The task was to determine at which pressure Ti3Bi4O12 (I4/mmm) has a volume per atom of 12.178 Å³ to within 0.030 Å³. I answered it with PBEsol runs in Quantum ESPRESSO. Calculations can be carried out at 0, 2.5, 5 and 7.5 GPa and at no other setting.

At 7.5 GPa, the first result was 11.781 Å³. The value so far is too low. Since pressure lowers the volume per atom, I moved to 5 GPa, which gave 11.964 Å³.

The linear estimate from the two latest runs is 2.1 GPa. Taking the nearest setting, 2.5 GPa, I obtained 12.163 Å³. The result lies within the tolerance of the target, so no further runs are needed.